For InP (zinc blende), the biaxial strain in the (001) plane is sought that gives a volume per atom of 26.22 Å³ to within 0.04 Å³. Each setting is evaluated with PET-OMat-S in UPET. Calculations are available only at -1, 0, +1 and +2 %, so the question can be answered only for these settings.

Starting at +1 %, the calculation returns 26.69 Å³. As the result is too high and stretching a crystal usually gives it more volume, the search moves to 0 %. That run gives 26.45 Å³. A straight line through the last two runs reaches the target at about -1.0 %. The nearest available setting is -1 %, which gives 26.20 Å³. In total three runs were needed, as this result falls within the tolerance.